# Search over the share of Ti replaced by Zr for a target lattice parameter a in Ti2PTe2 (single layer)

Calculations with PBEsol (GPAW) are used to find the share of Ti replaced by Zr that brings the lattice parameter a of Ti2PTe2 (single layer) to 3.58 Å, within 0.01 Å. Calculations are available only at the following settings: 0, 25, 50, 75 and 100 %.

At 100 %, the initial calculation yields 3.77 Å. With the first result, obtained at the end of the range, exceeding the target, the remaining candidates all lie on one side. 75 % follows and yields 3.73 Å. The change was in the right direction but insufficient. Continuing to 50 % gives 3.68 Å. The target is not yet reached, though the direction is correct. At 25 % the result is 3.63 Å. A straight line through the last two runs reaches the target at about 0 %. The nearest available setting, 0 %, gives 3.58 Å. With this result inside the tolerance, the search concludes after five runs.